Which of 13 crystals that contain lead has a bulk modulus of 64 GPa, within 5 GPa? The bulk modulus is calculated with PET-OMat-S in UPET, one candidate at a time.

Earlier calculations already give the volume per atom of each candidate. The table below lists them.

```
candidate	volume per atom (Å³)
Pb4Te2SeS (Fmmm)	31.9
Si5Pb (P-1)	23.2
SiGe2Pb3 (P3m1)	32.6
SnPb3S4 (Cmmm)	26.5
Al2SnPbO6 (Fm-3m)	10.9
Pt3Pb (Cu3Au type)	17.6
Mg7PbTe2Se6 (Amm2)	30.3
Sr2HfPbO6 (P4/mmm)	14.9
ThIrPb (P-62m)	23.9
CaPbTe2 (R-3m)	34.4
Sc2ZnPb (P4/mmm)	21.7
Zn2Pb3Se2S3 (Cm)	28.1
Zn4Pb4SeS7 (Cm)	25.0
```

For crystals that contain lead, the volume per atom and the bulk modulus tend to move in opposite directions. Earlier results show that a larger volume per atom mostly means a lower bulk modulus. The search follows that hint. The first calculation is for SnPb3S4. It yields 53 GPa. The result is too low. The next pick is Zn4Pb4SeS7, with a smaller volume per atom of 25.0 Å³. It returns 43 GPa. The result for Zn4Pb4SeS7 moved away from the target, against the rule of thumb. So the volume per atom is not all that counts. The search goes on. As the value fell short of the target, Si5Pb, whose volume per atom is smaller at 23.2 Å³, was calculated next and gave 68 GPa. The result falls within the tolerance. This is the crystal the search set out to find.